**On the Debye temperature of crystals of space group Pmma and the search for a target value**

A crystal with a Debye temperature of 431.38 K within 10.00 K is sought among 13 crystals of space group Pmma. The calculations, performed one candidate at a time, employ SevenNet-l3i5 in SevenNet 0.13.0. Previously calculated values of the volume per atom are available for all candidates and are reported in the table that follows.

```
candidate,volume per atom (Å³)
SiSn,27.3
Fe2CoNi,11.4
PtW,15.6
TaNbN2,10.9
Sr2SiGeO6,10.8
HfPdSi2,16.6
TaNbP2,16.1
HfRuSi2,15.8
HfCoSi2,15.1
WMoN2,10.2
TaNbC2,11.3
YScAl4,19.3
CaScAl4,19.8
```

Within crystals of space group Pmma, a larger volume per atom has mostly been found together with a lower Debye temperature in previous results, and this observation informs which candidate is examined next.

Calculation of the Debye temperature of TaNbC2, the first candidate, gives 544.86 K. The result being too high, the search proceeds to PtW, whose volume per atom of 15.6 Å³ is larger. It returns 256.79 K. A linear estimate from the two most recent results suggests a volume per atom of approximately 13.0 Å³. The nearest remaining candidate is Fe2CoNi, with 11.4 Å³, which yields 425.88 K. This identifies the crystal sought, and no further candidates need to be examined.